Here we're looking for the biaxial strain in the (010) plane that gives CdSnO3 (C2/m) a density of 6.287 g/cm³, within 0.010 g/cm³. The calculations are done with SevenNet-l3i5 in SevenNet. We can only run it at -1, 0, +1 and +2 %, so those are the settings to pick from.

Our first run is at 0 %, and it comes out at 6.380 g/cm³. We know that stretching a crystal usually lowers its density. With the current value too high, the sensible next step is +1 %, and that gives 6.294 g/cm³. So we're within the tolerance, and that ends the search.